Finding the right biaxial strain in the (001) plane for a target mean nearest-neighbour distance of Al2Se2BrCl (Pmm2)

The question here: at what biaxial strain in the (001) plane does the mean nearest-neighbour distance of Al2Se2BrCl (Pmm2) reach 2.452 Å, within 0.002 Å? We answer it with PET-MAD-S 1.6+D3(BJ) calculations in UPET. In this set of calculations, runs are possible at -2.4, -1.2, 0, +1.2 and +2.4 % and nowhere in between.

Starting at +1.2 %, we obtain 2.469 Å. So far the result is too high. We know that stretching a crystal usually moves its atoms apart. That points us to -1.2 %, and this run gives 2.453 Å. This lands close enough to 2.452 Å, and we stop.